Our question is which of 9 crystals of four elements has a minimum direct gap of 0.99 eV, allowing a tolerance of 0.10 eV. We calculate the minimum direct gap with GLLB-SC in GPAW, one candidate after another. Before these calculations, the crystal structures had already been relaxed with a different method, PBE.

We already know the mean atomic mass for all candidates, and it is listed below.

| candidate | structure | mean atomic mass (u) |
|---|---|---|
| K6TaNbSe16 | C2 | 74 |
| ScAl2Ga3N6 | P3m1 | 33 |
| SiGe2PbSe5 | Cm | 86 |
| Li2TaAsO6 | R3 | 37 |
| MgZn3SeS3 | Pm | 49 |
| AlB4SbAs4 | Cm | 49 |
| Al2Ga3InAs6 | C2 | 69 |
| SrAgSeF | P4/nmm | 73 |
| Al2InAs2P | Imm2 | 58 |

To choose among the candidates, we rely on earlier results for crystals of four elements. In those, a higher mean atomic mass has mostly been accompanied by a smaller minimum direct gap.

The first candidate is AlB4SbAs4, and the calculation gives a minimum direct gap of 1.32 eV. This is too high, so we next try a crystal with a higher mean atomic mass: Al2InAs2P, whose mean atomic mass is 58 u. It gives 2.44 eV. The result for Al2InAs2P has moved away from the target, against our rule of thumb, which shows that the mean atomic mass is not all that matters. We continue the search from here. To bring the value down toward the target, we pick a crystal with a higher mean atomic mass, namely SrAgSeF with 73 u. It yields 2.37 eV. The result is too high. Following our rule, we turn to SiGe2PbSe5, which has a higher mean atomic mass of 86 u, and obtain 1.05 eV. So this is the crystal we were looking for, with a result close enough to 0.99 eV. The search took four runs.